### Which of the crystals of space group I4_1md has the elastic constant C13 I am after

I am searching 11 crystals of space group I4_1md for an elastic constant C13 of 147.87 GPa, within 6.00 GPa, calculating one candidate at a time with PBEsol in VASP 6.6.1.

Here is the volume per atom of each candidate, as known from earlier work:

| candidate | volume per atom (Å³) |
|---|---|
| TaAs | 17.08 |
| BaPdTe | 28.32 |
| Ga2TeS2 | 25.12 |
| SiCO4 | 9.51 |
| MoAs | 15.91 |
| Ga2TeSe2 | 28.17 |
| MoP | 14.18 |
| LaAlGe | 22.80 |
| CaPdTe | 24.41 |
| SrPdTe | 26.35 |
| TaN | 10.66 |

I go by a trend among crystals of space group I4_1md: a larger volume per atom usually comes with a lower elastic constant C13.

First run: Ga2TeSe2, with an elastic constant C13 of 10.34 GPa. To bring the value up I chose MoP, whose volume per atom of 14.18 Å³ is smaller. Its result is 167.29 GPa. Linear estimate: volume per atom about 15.91 Å³. Nearest remaining: MoAs, 15.91 Å³. Result: 152.07 GPa. That matches 147.87 GPa within tolerance, so I have my crystal.